A search among crystals of space group P3m1 that contain arsenic for a given mean nearest-neighbour distance

Calculations with r2SCAN in the unnamed code, one candidate at a time, are to find which of 9 crystals of space group P3m1 that contain arsenic has a mean nearest-neighbour distance of 2.567 Å within 0.020 Å. The candidates and their known mean atomic mass are these:

| candidate | mean atomic mass (u) |
|---|---|
| In3SbAsN | 92.52 |
| In6As5P | 91.21 |
| Ga6SbAs4P | 72.56 |
| AlB2Sb2As | 61.17 |
| AlIn3As4 | 83.89 |
| Ga4Sb3As | 89.89 |
| Al2InAs3 | 65.59 |
| AlWAsC | 74.44 |
| MgGeAsN | 46.47 |

Among crystals of space group P3m1 that contain arsenic, a higher mean atomic mass has mostly come with a larger mean nearest-neighbour distance in earlier results, which guides the selection. The calculation for In6As5P, taken first, yields 2.621 Å. Since the result lies above the target, the next candidate should have a lower mean atomic mass. The choice is Ga4Sb3As (89.89 u), giving 2.578 Å. With this value inside the tolerance, the search is complete after two runs.